**Finding the strain along [1-100] under uniaxial stress that gives SrGa2 (P6/mmm) a desired density**

This section seeks the strain along [1-100] under uniaxial stress at which SrGa2 (P6/mmm) attains a density of 4.734 g/cm³, to within 0.006 g/cm³, using MACE-MPA-0 as implemented in MACE 0.3.16. Calculations are available only at 0, +1.5, +3 and +4.5 %, so the answer can be given only in terms of these settings.

A first calculation at +4.5 % gives a value of 4.694 g/cm³. The value obtained so far is too low, and since stretching a crystal usually lowers its density, the next run was placed at +3 %, which gave 4.736 g/cm³.

No further calculation is required, as this result already lies within the tolerance. Interpolation between the calculated points places the setting for exactly 4.734 g/cm³ at about +3.07 %.